Using PBEsol in the unnamed plane-wave code, I calculate the maximum zone-centre phonon frequency without LO shift of one candidate at a time, looking among 11 crystals of space group I4/mcm for a value of 232.74 cm⁻¹ within 20.00 cm⁻¹. I start from the mean nearest-neighbour distances of the candidates, which earlier calculations provide:

```
candidate,mean nearest-neighbour distance (Å)
InAu2,2.7816
Ti2Ni,2.5057
GaInTe2,2.8262
YAlO3,1.9604
InTe,2.9984
Th2In,3.1747
InTlS2,2.6984
Th2InH4,2.2075
Th2Tl,3.2016
Th2Ga,3.0566
Na2Zn,2.9325
```

I rely on a trend from earlier results for crystals of space group I4/mcm: those whose mean nearest-neighbour distance is larger mostly have a maximum zone-centre phonon frequency without LO shift that is lower.

I start with Ti2Ni, which gives 300.46 cm⁻¹.

The result is above the target. Next is InTlS2, whose mean nearest-neighbour distance is larger at 2.6984 Å. It gives 330.40 cm⁻¹.

Against the rule of thumb, InTlS2 moved the value away from the target. The mean nearest-neighbour distance does not decide everything. Since that is too high, we pick a crystal with a larger mean nearest-neighbour distance, namely GaInTe2 at 2.8262 Å. It gives 218.17 cm⁻¹.

That puts it within the tolerance of the target, so this is the crystal sought, found after three runs.